We now ask at which pressure the maximum zone-centre phonon frequency without LO shift of AlBPN (P3m1) reaches 898.47 cm⁻¹, to within 2.00 cm⁻¹, and we answer this with calculations using PBEsol in GPAW 26.7.0. The only settings at which we can run the calculation are 0, 2, 4 and 8 GPa.

We begin at 0 GPa, where the calculation yields 855.76 cm⁻¹. The first run was made at one end of the range of settings, and its value came out too low. Only settings on one side of it are left to try, so we turn next to 2 GPa, which gives 866.79 cm⁻¹. Fitting a straight line to the last two points, we expect the target at about 7.7 GPa, so the next run is at 8 GPa, the nearest available setting. It yields 897.19 cm⁻¹. Since this is within the tolerance of the target, the search ends at this point.

All of the runs described above appear in the table below, which keeps them in the order in which they were made.

| pressure (GPa) | max. phonon at Γ, no LO shift (cm⁻¹) |
|---|---|
| 0 | 855.76 |
| 2 | 866.79 |
| 8 | 897.19 |